## Setting the mean nearest-neighbour distance of HfN (rock salt) by variation of share of N replaced by C

At which share of N replaced by C does the mean nearest-neighbour distance of HfN (rock salt) reach 2.321 Å, within 0.003 Å? This is determined by calculations with r2SCAN in the unnamed code. Runs are possible only at the following settings: 0, 25, 50, 75 and 100 %.

The first run is made at 25 %. Result: 2.277 Å. Too low, but one run does not show which way to go. At 50 %, 2.289 Å is obtained.

The last step went the right way but not far enough, so 75 % is tried next. It gives 2.306 Å. The linear estimate is about 97 %. Nearest setting: 100 %. Result: 2.320 Å. This falls within the tolerance, so no further settings were tried.